The search covers 10 crystals of space group P6/mmm for a transverse speed of sound of 6.384 km/s ± 0.200 km/s. Each candidate is calculated separately with r2SCAN in the unnamed code. Mean atomic mass is already known for each candidate:

| candidate | mean atomic mass (u) |
|---|---|
| LiPt5 | 163.7 |
| VB2 | 24.2 |
| LaCu2 | 88.7 |
| NbB2 | 38.2 |
| HfNbB4 | 52.4 |
| MgB2 | 15.3 |
| ZrNbB4 | 37.9 |
| TiNbB4 | 30.7 |
| CaCu5 | 59.6 |
| ZrB2 | 37.6 |

Among crystals of space group P6/mmm, a higher mean atomic mass has mostly gone with a lower transverse speed of sound in earlier results. The search uses this to choose candidates.

The search starts with CaCu5: transverse speed of sound is 2.588 km/s.

The result is below target. Next is VB2, with a lower mean atomic mass of 24.2 u, giving 7.034 km/s.

The last two results, joined by a straight line, point to a mean atomic mass of about 29.4 u. Next is TiNbB4 (30.7 u): 6.590 km/s.

ZrNbB4 follows, chosen for its higher mean atomic mass of 37.9 u. Result: 5.971 km/s.

ZrB2 follows, chosen for its lower mean atomic mass of 37.6 u. Result: 6.280 km/s.

With this result inside the tolerance, this crystal is the answer. The search ends.